Among 9 crystals that contain vanadium, a crystal with a maximum zone-centre phonon frequency without LO shift of 617.91 cm⁻¹, to within 10.00 cm⁻¹, was sought. Candidates were calculated one after another with MACE-MPA-0, using MACE 0.3.16. Previously calculated values of the volume per atom for the candidates were as follows.

```
candidate	structure	volume per atom (Å³)
TaVMoC3	P3m1	10.297
ZrHfV2Si4	Pmm2	15.658
VW2N3	Immm	9.801
VSi2	Fddd	12.563
VAgS3	R3c	18.724
Ti2VC3	I4/mmm	9.781
VMnN	I-4m2	9.880
VSnO2	R-3m	14.114
Ta2VMn	P2/m	15.341
```

Earlier work on crystals that contain vanadium had shown a general tendency for a larger volume per atom to accompany a lower maximum zone-centre phonon frequency without LO shift, and the search followed this tendency.

The first calculation, for Ti2VC3, yielded 640.18 cm⁻¹. The value lay above the target, so the search moved to a larger volume per atom. For VMnN, with 9.880 Å³, the calculation gave 533.26 cm⁻¹. To raise the result, a candidate with a smaller volume per atom was selected, namely VW2N3 (9.801 Å³). It gave 617.12 cm⁻¹. This crystal satisfied the requirement of 617.91 cm⁻¹, and the search closed after three runs.